This search looks for the pressure that brings the lattice parameter a of V3GeSnC3 (Pmm2) to 3.2794 Å within 0.0030 Å. All runs use PBEsol in VASP. Runs are possible at 0, 2, 4 and 6 GPa only, so the answer has to be one of these settings.

A first run is made at 6 GPa and gives 3.2701 Å. The value so far is too low. Since pressure usually shortens the lattice parameters, the next setting is 4 GPa, which gives 3.2845 Å. The search ends without a match. Settings 4 GPa and 6 GPa are neighbours and their results bracket 3.2794 Å, yet both fall outside the tolerance. Of the two, 4 GPa comes closest at 3.2845 Å. Linear interpolation puts the target at about 4.7 GPa.